Among 10 crystals of space group P3m1 that contain copper, one with an elastic constant C12 of 77.43 GPa (within 3.00 GPa) is sought. Candidates are calculated one after the other with PBEsol in VASP. The following table lists the previously calculated formation energy of each candidate.

```
candidate	formation energy (eV/atom)
CuAgBrCl	-0.38
AlCuAgIr	-0.12
InCu2Au	0.14
LuCuS2	-1.39
AlCuPt	-0.35
TiAl3Cu	-0.13
CuSbS2	-0.24
AlCoCu	-0.02
CuAgRhIr	0.15
CuInS2	-0.44
```

Previous results on crystals of space group P3m1 that contain copper were used as a guide. For these, a higher formation energy has mostly been accompanied by a higher elastic constant C12.

1. InCu2Au was calculated first and gives 110.59 GPa.
2. Too high a value is obtained, so the search moves to a lower formation energy. CuSbS2, at -0.24 eV/atom, gives 54.17 GPa.
3. The linear estimate based on the last two points gives a formation energy of about -0.08 eV/atom. Among the candidates not yet calculated, AlCuAgIr is closest at -0.12 eV/atom. It gives 123.24 GPa.
4. A linear estimate from the last two results places the target near a formation energy of -0.20 eV/atom. The closest remaining candidate is TiAl3Cu, at -0.13 eV/atom, which gives 77.99 GPa.

The result lies within tolerance, so this is the crystal being searched for.